### Looking through crystals that contain tantalum for a wanted maximum zone-centre phonon frequency without LO shift

Candidates: 13 crystals that contain tantalum. Wanted: a maximum zone-centre phonon frequency without LO shift of 255.26 cm⁻¹, allowing 20.00 cm⁻¹. Each is calculated in turn with PET-OMat-S in UPET 0.3.1.

Table of mean nearest-neighbour distances for the candidates, taken from earlier calculations:

```
candidate    structure  mean nearest-neighbour distance (Å)
TaAl2Ni         I4/mmm                               2.7551
TiTaSi2         Pmc2_1                               2.4973
Ti2Ta3Sn2C3       P3m1                               2.2355
ScTaMn4          P-6m2                               2.5250
TaAlCoRu          P4mm                               2.6145
Ti3TaC4          P-43m                               2.0621
TaMnC            I-4m2                               2.0307
TaInAs              C2                               2.6956
TaNbCo4           R-3m                               2.5102
Ti2Ta2NiIr5       P4mm                               2.6667
Ta4Co6CuRu          Cm                               2.5011
Ta3WMo3            R3m                               2.7484
TiTa3Co8         P-4m2                               2.4937
```

Within crystals that contain tantalum, earlier results suggest that a larger mean nearest-neighbour distance mostly means a lower maximum zone-centre phonon frequency without LO shift. Candidates picked with that in mind.

First candidate: Ta3WMo3, maximum zone-centre phonon frequency without LO shift 234.29 cm⁻¹.

That is below the target. Moved to a smaller mean nearest-neighbour distance with TaInAs, at 2.6956 Å. Result: 224.89 cm⁻¹.

This went the wrong way. TaInAs does not follow the rule, so there is more to it than the mean nearest-neighbour distance. Search continues. Since the last result is too low, tried Ti2Ta2NiIr5 (a smaller mean nearest-neighbour distance, 2.6667 Å) and got 257.32 cm⁻¹.

Match found: this is the crystal that was looked for. Search closed.